This exercise finds the biaxial strain in the (001) plane giving Sr2HfTiO6 (I4/m) an in-plane stress of 4.635 GPa, within 0.900 GPa. All runs are MACE-MPA-0 calculations in MACE 0.3.16. The calculations can be set up for the following settings and no others: -3, -1.5, +1.5 and +3 %.

A first run at -1.5 % returns -4.548 GPa. It is known that more stretching needs more tensile stress. The value so far is too low, so the next run uses +3 %, with a result of 7.933 GPa. A straight line through the last two runs reaches the target at about +1.8 %. The nearest available setting is +1.5 %, which gives 4.166 GPa. This meets the target of 4.635 GPa within the tolerance, and the search stops.